# Which share of Rb replaced by Cs gives RbAsO2 (Pbcm) the wanted lattice parameter a

The target is a lattice parameter a of 7.5383 Å for RbAsO2 (Pbcm), within 0.0200 Å, and the setting to find is the share of Rb replaced by Cs. The runs used PBE+D3(BJ) in SIESTA. Runs are possible only at 0, 25, 50, 75 and 100 %.

At 0 %, the first run gives 7.1995 Å.

With the first run at the limit of the range giving a value that was too low, every remaining setting lies on one side of it. Next in line was 50 %, which gave 7.3991 Å.

From a straight line through the last two points, the target falls at about 85 %. At 75 %, the nearest setting, the result is 7.4695 Å.

Drawing a straight line through the last two results puts the target near 99 %. I ran the nearest setting, 100 %, and got 7.5313 Å.

The result is within the tolerance. The search is finished after four runs.